The task is to find the strain along [100] under uniaxial stress at which the minimum direct gap of Al3InAs2P2 (Pmm2) reaches 1.313 eV, within 0.003 eV. This is answered by calculations with PBEsol+D3 in PySCF 2.15.1. Prior to the calculations, each crystal structure had been relaxed with r2SCAN. Runs are possible at -1.6, -0.8, 0, +0.8 and +1.6 %, and at no intermediate or other setting.

At −1.6 %, the first calculation yields 1.168 eV. The first run, at the extreme setting, gave a value that was too low, which leaves only one direction open. The run at 0 % comes next and yields 1.270 eV. A linear estimate from the last two results places the target at about +0.67 %. The closest setting available, +0.8 %, gives 1.304 eV. The direction was correct but the step was insufficient. At +1.6 %, further along, the result is 1.312 eV. The result agrees with the target of 1.313 eV within the tolerance, so the search is complete after four runs.

The table below summarises every run described so far, arranged in the order of execution.

```
strain (%),minimum direct gap (eV)
-1.6,1.168
0,1.270
0.8,1.304
1.6,1.312
```